The task is to find, among 16 films with (11-20) faces, a crystal with an electron affinity of 4.517 eV, give or take 0.100 eV. Calculations with LDA, carried out in VASP, are made for one candidate after another. Before these calculations, the crystal structures had been relaxed with a different method, namely PBE.

Before the search begins, it helps to recall the band gap of each candidate, which earlier calculations have already provided. These values are given in the following table.

\begin{tabular}{lrrr}
\hline
candidate & crystal structure & film & band gap (eV) \\
\hline
BeSnAs2(11-20) & R3m & 8.0 Å & 0.33 \\
Sc3InN4(11-20) & R-3m & 8.1 Å & 0.46 \\
LiBC(11-20) & P6\_3/mmc & 6.9 Å & 1.03 \\
GaIn2SbAs2(11-20) & P3m1 & 4.4 Å & 1.21 \\
NaYO2(11-20) & R-3m & 3.4 Å & 2.67 \\
MgSiO3(11-20) & R3c & 7.3 Å & 3.43 \\
SiPb(11-20) & wurtzite & 4.4 Å & 0.41 \\
GaAlSb2(11-20) & R3m & 4.4 Å & 1.11 \\
CaMg2Bi2(11-20) & P-3m1 & 4.8 Å & 1.21 \\
ScAlInN3(11-20) & P3m1 & 9.4 Å & 0.36 \\
AlIn2As3(11-20) & P3m1 & 8.5 Å & 0.98 \\
Al2InP3(11-20) & P3m1 & 4.0 Å & 2.06 \\
ZnHgSe2(11-20) & P3m1 & 6.3 Å & 1.35 \\
Al2AsP(11-20) & R3m & 9.9 Å & 0.84 \\
Cs2RbTlI4(11-20) & – & 11 Å, Tl at the surface & 3.34 \\
MgZnO2(11-20) & P3m1 & 6.6 Å & 2.15 \\
\hline
\end{tabular}

In earlier results for films with (11-20) faces, a larger band gap has mostly been accompanied by a smaller electron affinity. We use this trend to decide which of the candidates to examine.

Our first calculation is for Al2InP3(11-20), and it returns an electron affinity of 3.965 eV. That result is too low, so a crystal with a smaller band gap comes next: GaIn2SbAs2(11-20), whose band gap is 1.21 eV. It gives 4.026 eV. The result falls short of the target. We therefore choose Sc3InN4(11-20), with its smaller band gap of 0.46 eV, and the calculation gives 3.605 eV. With Sc3InN4(11-20), the value moved away from the target rather than toward it. This shows that the band gap is not the only factor, and the search goes on. Being below the target, the result points toward a smaller band gap, so we calculate BeSnAs2(11-20) (0.33 eV) and find 4.790 eV. That result is too high, so a crystal with a larger band gap comes next: SiPb(11-20), whose band gap is 0.41 eV. It gives 4.524 eV. This is within the tolerance around the target of 4.517 eV, so the crystal sought has been found.